Searching crystals that contain oxygen for a target band gap

This search asks which of 11 crystals that contain oxygen has a band gap of 1.46 eV, within 0.20 eV. We calculate the band gap with PBE in the unnamed plane-wave code, one candidate at a time. From earlier calculations, the formation energy of every candidate is known:

```json
[
  {"candidate": "Mg2HgGeO4 (R3m)", "formation energy (eV/atom)": -1.5954},
  {"candidate": "CsLiMoO4 (F-43m)", "formation energy (eV/atom)": -2.2061},
  {"candidate": "SrCaScVO6 (I-4)", "formation energy (eV/atom)": -2.9368},
  {"candidate": "Y2TaNO8 (Cm)", "formation energy (eV/atom)": -2.1288},
  {"candidate": "Ge2Sn3O10 (Cmmm)", "formation energy (eV/atom)": -1.5684},
  {"candidate": "HgSO4 (Pmn2_1)", "formation energy (eV/atom)": -0.9873},
  {"candidate": "MgSiO3 (Pnma)", "formation energy (eV/atom)": -2.5830},
  {"candidate": "SiO2 (P6_322)", "formation energy (eV/atom)": -2.7805},
  {"candidate": "ZrHfO4 (P2/c)", "formation energy (eV/atom)": -3.4387},
  {"candidate": "SrMn2O4 (I4_1/a)", "formation energy (eV/atom)": -2.0821},
  {"candidate": "NaBe2BO3F2 (R32)", "formation energy (eV/atom)": -2.7630}
]
```

For crystals that contain oxygen, earlier results link a higher formation energy to a smaller band gap in most cases, and the choice of the next candidate follows this trend. For CsLiMoO4, the first candidate, the calculation yields 4.39 eV. That is too high, so the next candidate has a higher formation energy: HgSO4, at -0.9873 eV/atom. It gives 1.43 eV. This is the crystal the search looks for, so the search stops.